## Determination of the thickness of a hydrogen-capped film with (10-10) faces at which SiGe3 (P6_3mc) attains a target minimum direct gap

The thickness of a hydrogen-capped film with (10-10) faces at which the minimum direct gap of SiGe3 (P6_3mc) reaches 1.054 eV, within 0.050 eV, was sought by calculations at the PBE level with GPAW 26.7.0. Calculations can be performed only at the following settings: 3.5, 7, 10.4 and 13.9 Å.

The search was started at 10.4 Å. The result was 0.830 eV. With the value below the target and only one run available, a second point was required. At 7 Å, 1.085 eV was obtained. The value of 1.085 eV at 7 Å satisfies the target. The search was ended after two runs.